Which of these 14 point defects in crystals that contain arsenic has a maximum gap near the Fermi level of 1.059 eV, within 0.040 eV? We calculate the maximum gap near the Fermi level with r2SCAN in VASP, one candidate at a time. The table below lists the distance to the site's neighbours of each candidate, taken from earlier calculations.

| candidate | crystal structure | defect | mean distance to neighbours (Å) |
|---|---|---|---|
| GeAs | – | 16.7% Al, sheet | 2.514 |
| In2AsP | Pmn2_1 | Sb-doped, cell of 32 atoms | 2.774 |
| Ga3In3As5P | Pmm2 | 10% S | 2.574 |
| CsCd4As3 | P4/mmm | Ba-doped, cell of 32 atoms | 4.125 |
| Al2In3As3P2 | Cm | 11.1% S | 2.539 |
| Al6SbAs5 | P3m1 | Hg-doped, cell of 48 atoms | 2.616 |
| In6SbAs2P3 | P31m | 16.7% Pb | 2.812 |
| AlGa5As6 | Pm | Hg-doped, cell of 24 atoms | 2.588 |
| CdSiAs2 | I-42d | In-doped, cell of 32 atoms | 2.672 |
| Al4SbAs3 | P-43m | Sn-doped, cell of 32 atoms | 2.593 |
| Al2In2AsP3 | Pm | Si-doped, cell of 32 atoms | 2.483 |
| Ga3As2P | Cm | Ge-doped, cell of 24 atoms | 2.427 |
| Sr4As2O | I4/mmm | Ge-doped, cell of 35 atoms | 3.396 |
| Ga3AlAs4 | P3m1 | Si-doped, cell of 32 atoms | 2.396 |

Earlier results for point defects in crystals that contain arsenic show that those with a larger distance to the site's neighbours mostly have a smaller maximum gap near the Fermi level. We use this to guide the choice. For Ge-doped Sr4As2O, our first candidate, the calculation gives 0.674 eV. That is too low, so we turn to a crystal with a smaller distance to the site's neighbours: In6SbAs2P3 with 16.7% Pb, with 2.812 Å. It gives 0.209 eV. The result for In6SbAs2P3 with 16.7% Pb moved away from the target, against the rule of thumb. So distance to the site's neighbours is not all that counts, and we carry on with the search. Since we are below the target, we move to a smaller distance to the site's neighbours. The candidate is Si-doped Ga3AlAs4 (2.396 Å), and it gives 1.021 eV. This result agrees with 1.059 eV within the tolerance, and the search ends with this crystal after three runs.